**Ga5Sb2AsP2 (Cm): finding the strain along [001] under uniaxial stress that gives a target mean nearest-neighbour distance**

This section finds the strain along [001] under uniaxial stress that gives Ga5Sb2AsP2 (Cm) a mean nearest-neighbour distance of 2.4424 Å, within 0.0008 Å. All runs used SevenNet-0 as implemented in SevenNet. Only -4.5, -3, -1.5 and 0 % are available as settings for the runs.

At 0 %, the result is 2.4583 Å.

The current result is too high. Because stretching a crystal usually moves its atoms apart, the search moved to -3 %, which gave 2.4467 Å.

A straight line through the last two runs points to about -4.1 %. The run at -4.5 %, the nearest setting, gives 2.4419 Å.

This is within the tolerance, and the search ends.